In this example, the question is which of 9 crystals of three elements has a density of 6.32 g/cm³, within 0.20 g/cm³. We calculate the density for one candidate at a time, using optB88-vdW in CP2K.

The following table shows the mean atomic mass of each candidate, known in advance.

| candidate | mean atomic mass (u) |
|---|---|
| Ga2PN (P-6m2) | 46.1 |
| ReMoS4 (R3m) | 68.4 |
| TaNb2N3 (R32) | 68.1 |
| Si2PbN4 (P2_1/m) | 45.6 |
| LaGa2Pd2 (P4/nmm) | 98.2 |
| Hf2SnS6 (C2/m) | 74.2 |
| Ta2CN (P-6m2) | 97.0 |
| ScPtSb (half-Heusler) | 120.6 |
| Hf3ReS8 (P-6m2) | 81.5 |

What do earlier results for crystals of three elements tell us? Mostly, a higher mean atomic mass goes together with a higher density, and we will let this guide the choice.

1. As a first try, Si2PbN4 gives 5.69 g/cm³.
2. That falls short, so the next candidate is Ga2PN, with a higher mean atomic mass of 46.1 u. Its result is 3.69 g/cm³.
3. The result for Ga2PN moved away from the target, against the rule of thumb. So mean atomic mass is not all that counts, and the search continues. Because the result is too low, we choose ReMoS4, whose mean atomic mass of 68.4 u is higher. Its result is 6.14 g/cm³.

Here we have found the crystal we wanted, after three runs.